The aim was to find which of 9 crystals that contain indium has a Young's modulus of 66.06 GPa, within 8.00 GPa. Candidates were calculated one after another using PBEsol in VASP 6.6.1. Previous calculations give the formation energy of all candidates. They are summarised in the table that follows.

| candidate | structure | formation energy (eV/atom) |
|---|---|---|
| In6Sb2AsP3 | P3m1 | -0.111 |
| Al2Ga3InN6 | P-4m2 | -0.782 |
| InAgSn | P3m1 | 0.026 |
| ScInBi2O6 | R-3 | -1.927 |
| In3SbN2 | I-4m2 | 0.190 |
| LuScInN3 | I4mm | -1.259 |
| AlGaIn2SbAs3 | Pmm2 | -0.209 |
| AlGaIn2Sb4 | R3m | -0.073 |
| Al4GaInAs6 | C222 | -0.367 |

For crystals that contain indium, earlier results indicate that the Young's modulus is mostly lower where the formation energy is higher. The choice of candidates follows this trend.

The first candidate was Al2Ga3InN6, with a Young's modulus of 244.63 GPa.

The value was too high. The next candidate, In3SbN2, has a higher formation energy of 0.190 eV/atom, and it gave 20.36 GPa.

A linear estimate from the last two results places the target near a formation energy of -0.008 eV/atom. The closest remaining candidate is InAgSn (0.026 eV/atom), which gave 44.25 GPa.

The last two results define a straight line that reaches the target at a formation energy of about -0.124 eV/atom. The nearest remaining candidate, In6Sb2AsP3 with -0.111 eV/atom, gave 62.44 GPa.

After four runs, In6Sb2AsP3 gave 62.44 GPa, which meets the target of 66.06 GPa.